## Finding a target density among crystals that contain gallium

Target density: 4.384 g/cm³, within 0.100 g/cm³. Candidates: 13 crystals that contain gallium. Calculated one by one, rev-vdW-DF2, CP2K. Known mean atomic mass for each candidate:

| candidate | mean atomic mass (u) |
|---|---|
| AlGaSbAs (R3m) | 73.3 |
| GaSbTe2Se (Imm2) | 105.1 |
| NbGaTe2Se2 (P-6m2) | 96.0 |
| Ga2SeS (P-6m2) | 62.6 |
| AlGa2AsP2 (C222_1) | 50.5 |
| Sc3GaN4 (Pm) | 32.6 |
| Ga2InN3 (Imm2) | 49.4 |
| GaIn3As4 (R3m) | 89.2 |
| LiGaS2 (I-42d) | 35.2 |
| Sc3GaGe (Pm-3m) | 55.4 |
| Ga2In3As3P2 (R3m) | 77.1 |
| GaPd (CsCl type) | 88.1 |
| GaInSbAs (Pmm2) | 95.3 |

Earlier results on crystals that contain gallium: mean atomic mass and density mostly rise together. A higher mean atomic mass usually means a higher density. This guides which candidate to try.

Began with AlGa2AsP2, which gives 3.866 g/cm³. This is below the target, so a crystal with a higher mean atomic mass is next: Sc3GaGe, with 55.4 u. It gives 3.687 g/cm³. Wrong direction with Sc3GaGe, despite its mean atomic mass. Keep searching. Under target, so higher mean atomic mass next. Candidate Ga2SeS, mean atomic mass 62.6 u. Result: 4.395 g/cm³. This is the crystal we were looking for. The search ends.